We want to find the biaxial strain in the (001) plane at which SiGe (Pmma) has an in-plane stress of 0.8 GPa, give or take 0.2 GPa. To find it, we run Tersoff calculations in LAMMPS 22 Jul 2025. The available settings are limited to -1, -0.5, +0.5 and +1 %.

The first calculation is done at +1 %. It comes out at 1.5 GPa.

Our current value is too high, and more stretching needs more tensile stress. The search therefore moves to +0.5 %, which gives 0.7 GPa. This is close enough to the target, and no further runs are needed.